Out of 8 crystals of space group I-42d, I looked for one with a band gap of 2.275 eV, within 0.050 eV. Each candidate was calculated in turn using LDA in SIESTA. The volume per atom of each candidate is already known from earlier calculations and is listed in the table below.

```
candidate  volume per atom (Å³)
AlAgS2                    20.33
ZnSnP2                    21.97
MgIn2Se4                  25.15
NaPN2                     10.59
InCuSe2                   23.96
SiS2                      20.12
AgGaS2                    20.65
Ga2AsP                    21.13
```

In earlier results for crystals of space group I-42d, the volume per atom and the band gap mostly move in opposite directions, with a larger volume per atom going with a smaller band gap, and this guided the choice.

I began with AlAgS2, which gives 2.026 eV. As this is too low, a crystal with a smaller volume per atom was needed, and SiS2, at 20.12 Å³, gives 2.295 eV. As this falls within the tolerance, this crystal is the one sought, and no further crystals were examined.